Target for this search: a Fermi velocity of 5.88 ×10⁵ m/s, within 0.10 ×10⁵ m/s, among 11 crystals of the NiAs type. The candidates are calculated one by one with TPSS in VASP 6.6.1.

The mean nearest-neighbour distance of each candidate is known from earlier calculations and is listed below.

| candidate | mean nearest-neighbour distance (Å) |
|---|---|
| CoS | 2.315 |
| AlSb | 2.863 |
| NbN | 2.254 |
| AgPt | 2.786 |
| LiBi | 2.795 |
| BiSb | 3.199 |
| NbC | 2.297 |
| TaS | 2.525 |
| NiBi | 2.655 |
| NiAs | 2.434 |
| GaP | 2.578 |

For crystals of the NiAs type, previous results indicate that the Fermi velocity is mostly higher when the mean nearest-neighbour distance is larger. This is used to order the candidates. The first calculation, for NbN, yielded 4.47 ×10⁵ m/s. As the value is too low, the search moved to a larger mean nearest-neighbour distance, choosing GaP (2.578 Å). The calculation gave 7.26 ×10⁵ m/s. The straight line through the two latest results met the target at a mean nearest-neighbour distance of about 2.418 Å, and NiAs, at 2.434 Å, was the nearest candidate left. It gave 5.94 ×10⁵ m/s. The result for NiAs, 5.94 ×10⁵ m/s, meets the target. It was found after three runs.